The aim is the biaxial strain in the (001) plane at which RuO4 (C2/c) has a band gap of 2.63 eV (tolerance 0.01 eV). Runs were done with LDA in SIESTA. Geometries come from an earlier relaxation with HSE06+D3. Only -2, -1, 0, +1 and +2 % can be run, and nothing in between.

The initial calculation at 0 % gives 2.61 eV. Too low. With a single point the direction is unknown, so a second run at −1 %: 2.59 eV.

From a linear estimate the target lies at about +1.0 %, so next is +1 %, the closest available. It gives 2.63 eV. That is close enough to 2.63 eV to be within the tolerance, so no further runs are needed.